### Finding the right Young's modulus among crystals that contain germanium

We look for a crystal with a Young's modulus of 133 GPa, within 6 GPa, among 13 crystals that contain germanium, calculating one candidate after another with LDA in the unnamed code. Here are the candidates alongside their volume per atom, as found in earlier calculations.

| candidate | structure | volume per atom (Å³) |
|---|---|---|
| ZnCr6GeC2 | P4/mmm | 10.74 |
| Cs2GeI5Br | I4mm | 36.66 |
| MnCoRhGe | F-43m | 12.14 |
| Si7Ge7SnC | R3m | 19.95 |
| Li8GeO6 | P6_3cm | 8.80 |
| Si2Ge3C | I-4m2 | 17.48 |
| MgGeN2 | R3m | 11.62 |
| MgGeO3 | R-3 | 9.47 |
| Si4Ge3C | P-43m | 17.52 |
| SiGeSn2O8 | Immm | 10.08 |
| Si7Ge8Sn | F-43m | 21.56 |
| Si11Ge | R3 | 19.85 |
| TaGeC2 | P6_3mc | 12.83 |

For crystals that contain germanium, past results indicate that the volume per atom and the Young's modulus tend to move in opposite directions. A larger volume per atom therefore points to a lower Young's modulus, which informs the next choice. For TaGeC2, the first crystal calculated, the Young's modulus is 233 GPa. The last result is too high. Going to a larger volume per atom means Si7Ge8Sn, with 21.56 Å³, and its result is 133 GPa. With that result, the search has found its crystal, after two runs.